Minimum direct gap of ZrPbN2 (P3m1) as a function of pressure

The question addressed here is at which pressure the minimum direct gap of ZrPbN2 (P3m1) comes to 0.852 eV, allowing a deviation of 0.020 eV. Calculations with PBE+D3(BJ), run in VASP, are used to answer it. Runs can be carried out at 0, 1.5, 3, 4.5 and 6 GPa and at no other settings.

The search begins at 0 GPa, where the result is 0.982 eV. The search began at one end of the settings, where the result turned out too high. Only one direction was left open after that, and the following run, at 3 GPa, gave 0.760 eV. Drawing a straight line through the two most recent results puts the target at about 1.8 GPa. The closest setting that can be used is 1.5 GPa, which gives 0.859 eV. That result lies close enough to the target of 0.852 eV, and no further runs were needed.